Finding a crystal with a chosen bulk modulus among crystals that contain gallium

This section searches 14 crystals that contain gallium for a bulk modulus of 50.67 GPa, with a tolerance of 7.00 GPa. The bulk modulus is calculated for each candidate in turn, with r2SCAN in the unnamed code.

Earlier calculations provide the volume per atom for all candidates, shown in the table.

```
candidate,structure,volume per atom (Å³)
Sc4GaN5,Immm,11.0
GaAgO2,R-3m,12.0
MnGaCo2,Heusler,11.4
GaIn2N3,P3m1,14.2
AlGa5SbAs5,P3m1,23.8
GaInO3,R3c,11.0
MgGaInTe4,I-4,34.1
AlGaIn2As2P2,Fmm2,24.2
MnGaInTe4,I-4,33.4
Ga6Sb3AsP2,Pmm2,24.8
TiGa2Ag,I-4m2,16.3
YGa2N3,P-3m1,11.1
Al4GaIr5,P4/mmm,13.5
AlGa3Bi3P,Pmm2,28.7
```

In earlier results for crystals that contain gallium, volume per atom and bulk modulus have mostly moved in opposite directions, a larger volume per atom going with a lower bulk modulus. This helps decide which candidate to try.

First, YGa2N3 is calculated. Its bulk modulus is 199.52 GPa. To bring the value down, a crystal with a larger volume per atom is chosen: AlGa3Bi3P, at 28.7 Å³. It gives 50.86 GPa. With this result the target is met, and the search among the crystals is complete.